Adjusting pressure to reach a set volume per atom for Ni3Sn2Bi2 (Cm)

Runs with PBEsol in VASP are used to locate the pressure at which the volume per atom of Ni3Sn2Bi2 (Cm) equals 17.937 Å³, within 0.070 Å³. Runs can be set up at 0, 3, 6 and 9 GPa. Intermediate settings are not possible.

At 0 GPa the first run gives 18.939 Å³. Current value: too high. Since pressure lowers the volume per atom, the next setting is 3 GPa. Result: 18.421 Å³. The last two runs, joined by a straight line, put the target near 5.8 GPa. At 6 GPa, the nearest setting, the result is 17.975 Å³. The target was 17.937 Å³, and this result is within tolerance. Done.